Among 10 crystals that contain zirconium, we search for one with an effective electron mass of 0.621 mₑ within 0.020 mₑ. Candidates are computed one by one using vdW-DF-C09 in SIESTA 5.4.2. Before the present calculations, each structure was relaxed with PBE.

As a starting point, the table below gives the band gap of each candidate from earlier calculations.

```
candidate               band gap (eV)
Sr2ZrSnO6 (Amm2)                 2.09
ZrSi3O8 (R3m)                    4.65
Ba2ZrHfO6 (P4/mmm)               3.19
Ba4Zr2SnPbO12 (I4/mmm)           0.67
ZrSi4GeN8 (Pm)                   2.58
KLaZr2O6 (Imm2)                  3.54
ZrHf3S8 (P-4m2)                  0.60
Sr4ZrHfTi2O12 (I4/mmm)           2.32
Ba2ZrTiO6 (P4/mmm)               2.15
Ba2ZrPbO6 (P4/mmm)               0.94
```

The choice of candidates relies on a trend from earlier results for crystals that contain zirconium: a larger band gap mostly goes with a larger effective electron mass.

We begin with Ba2ZrTiO6, obtaining 0.598 mₑ. Since the value is too low, Sr4ZrHfTi2O12 is tried next, having a larger band gap of 2.32 eV. It yields 0.609 mₑ. The result matches the target of 0.621 mₑ, so this crystal is the one sought.